## Selection of a crystal by density among crystals that contain sulfur

Among 13 crystals that contain sulfur, one with a density of 9.794 g/cm³ (tolerance 0.200 g/cm³) is sought. Each candidate is calculated in turn at the SevenNet-0+D3(BJ) level in SevenNet.

Known values of the mean atomic mass for all candidates are given in the following table.

```
candidate           structure  mean atomic mass (u)
Zn5SeS4                  Imm2                 53.41
BaHfS3       cubic perovskite                 82.40
Mo2TeSeS2                  Pm                 77.10
Bi2Sb2Te3S3               R3m                114.05
Cu2HgGeS4               I-42m                 66.07
Au2S                    Pn-3m                142.00
AgGaS2                    R3m                 60.43
InS                      C2/m                 73.44
W2Se3S                     Cm                106.11
In4CuAg3S8                 Pm                 68.93
BPS4                      I-4                 28.34
Be2HgSeS2                Imm2                 60.28
ZrHfS4                  I-4m2                 66.33
```

Earlier results for crystals that contain sulfur show that those with a higher mean atomic mass mostly have a higher density. This guides the choice of candidates. For Bi2Sb2Te3S3, the first candidate, the calculated density is 6.678 g/cm³. The result falls short of the target. The next candidate has a higher mean atomic mass: Au2S (142.00 u), which gives 9.692 g/cm³. This meets the target of 9.794 g/cm³, so the search ends with this crystal after two runs.